Using r2SCAN in the unnamed code, we went through 12 point defects in crystals that contain silicon one candidate at a time, looking for one with a substitution energy of 2.366 eV, within 0.060 eV.

We start from the change in volume per atom values of the candidates, which earlier calculations have already provided.

```
candidate   crystal structure                      defect  change in volume (%)
CoPtSi4                  R-3m  Ni-doped, cell of 24 atoms                  0.52
SiS2                    I-42d  Sn-doped, cell of 48 atoms                  1.76
CoNi3MoSi7                R3m  Sn-doped, cell of 36 atoms                  2.36
Si3Ge                    P2/m  Al-doped, cell of 32 atoms                  0.81
AlCo2Si2                P-3m1  Sb-doped, cell of 45 atoms                  1.78
SrSiO3       cubic perovskite  Ba-doped, cell of 40 atoms                  1.43
Ti3SiC2              P6_3/mmc  Al-doped, cell of 48 atoms                  0.61
TiTaSi4                  Amm2  Sb-doped, cell of 30 atoms                  3.01
MoSi2                  I4/mmm  Cr-doped, cell of 27 atoms                 -1.26
TaW3Si8                I4/mmm  Ga-doped, cell of 24 atoms                  0.79
ZrWMo2Si4                Pmm2  Ta-doped, cell of 32 atoms                  0.03
SiSn                       Cm   P-doped, cell of 32 atoms                  0.05
```

Among point defects in crystals that contain silicon, a larger change in volume per atom has mostly gone together with a higher substitution energy in earlier results. This trend guides which candidate we try next.

The search starts with Ba-doped SrSiO3, which gives 1.523 eV. To bring the result up, we pick a crystal with a larger change in volume per atom, namely Sb-doped TiTaSi4 (3.01 %), and obtain 2.327 eV. This is close enough to 2.366 eV to satisfy the tolerance, and we take this crystal as the result.